Candidates are 12 crystals of space group P3m1. Want band gap at 2.9 eV, within 0.2 eV. r2SCAN in the unnamed plane-wave code, one at a time. Known from earlier runs: the volume per atom of each candidate. See the table.

```
candidate	volume per atom (Å³)
TiSeS	21.7
AlGa2P3	20.4
BN	6.0
AlB2P3	14.4
ZrSeS	25.3
TiTeSe	26.0
Al2GaP3	20.5
YAl3N4	12.1
AlGa2As3	22.8
BiTeBr	36.5
MgBe2Te3	26.1
GaAl3N4	10.7
```

We pick using a trend seen before in crystals of space group P3m1. Those with a larger volume per atom mostly have a smaller band gap. The trend is not assumed beyond crystals of space group P3m1. Run 1 is AlB2P3. Its band gap comes out at 0.5 eV. Too low a result points to a smaller volume per atom, and BN, at 6.0 Å³, is calculated next, yielding 5.7 eV. Linear estimate for volume per atom: 10.5 Å³. GaAl3N4 is closest among those left, with 10.7 Å³. Value 3.9 eV. From the last two results, a straight line points to a volume per atom of about 13.3 Å³. Ran YAl3N4 (12.1 Å³): 2.8 eV. This is the crystal we were looking for. The search ends.